### Finding the pressure that gives Mg2SiGeN4 (Pc) the wanted minimum direct gap

The question here is at which pressure the minimum direct gap of Mg2SiGeN4 (Pc) reaches 5.5 eV, within 0.1 eV. I answer it with calculations using HSE06@PBE in GPAW. These calculations start from structures relaxed earlier with PBEsol. The calculations can be set up at 0, 2.5, 5 and 10 GPa, and at no other settings.

I start at 0 GPa, which gives 5.0 eV. The value from the first run, taken at an end of the range, was too low. The settings left to try all lie on the same side of it. Of these, 5 GPa is next, with a result of 5.3 eV. From the last two runs, a linear estimate gives 8.3 GPa. The closest setting available is 10 GPa, and it gives 5.5 eV. That is close enough to the target of 5.5 eV, and the search stops after three runs.